ZnNiCu2 (P4/mmm): adjusting pressure to reach a set density

Runs with PBE in GPAW search for the pressure that brings the density of ZnNiCu2 (P4/mmm) to 9.09 g/cm³, within 0.03 g/cm³. At 0, 4, 8 and 12 GPa a run is possible, and at no other setting.

The first run, at 0 GPa, gives 8.65 g/cm³. Current value: too low. It is known that pressure raises the density. Accordingly, 4 GPa comes next and gives 8.88 g/cm³.

Drawing a straight line through the last two results puts the target at about 7.7 GPa. The run at 8 GPa, the nearest setting, gives 9.08 g/cm³. That is within the tolerance of the target, so the search ends.